## Hunting through crystals of space group C2 for a target band gap

My aim was a crystal with a band gap of 1.3 eV, within 0.2 eV, chosen from 10 crystals of space group C2. I calculated each candidate's band gap in turn with HSEsol in VASP 6.6.1. The atomic positions and cells had been relaxed with PBEsol before I ran these calculations.

Each candidate's mean atomic mass was available before the search:

\begin{tabular}{lr}
\hline
candidate & mean atomic mass (u) \\
\hline
CsLiMn3O6 & 36.4 \\
Zn2Cu4GeSnSe8 & 75.5 \\
Li6HS2I & 23.4 \\
ScInSi2O7 & 29.8 \\
SiGeSn2O8 & 38.8 \\
In2Ag2Te3Se & 113.4 \\
Ca2ZnCoSi4O12 & 25.4 \\
Ga3In2As5 & 81.3 \\
Si2SnO6 & 30.1 \\
Ta3NbP4 & 95.0 \\
\hline
\end{tabular}

Among crystals of space group C2, earlier results suggest that a higher mean atomic mass mostly goes with a smaller band gap. That gave me a way to choose.

The first candidate is Ta3NbP4, and its band gap comes out as 0.0 eV. Falling short of the target, I turned to a crystal with a lower mean atomic mass, Zn2Cu4GeSnSe8 at 75.5 u. It gives 0.8 eV. That is too low, so next comes a crystal with a lower mean atomic mass: SiGeSn2O8, with 38.8 u. It gives 4.4 eV. After three runs, the search ends without a match. Going by the results so far and the rule I used to steer the search, the crystal I was after should have a mean atomic mass between 38.8 u and 75.5 u. Yet none of the candidates I had not tried falls in that range. The closest I came was Zn2Cu4GeSnSe8, at 0.8 eV.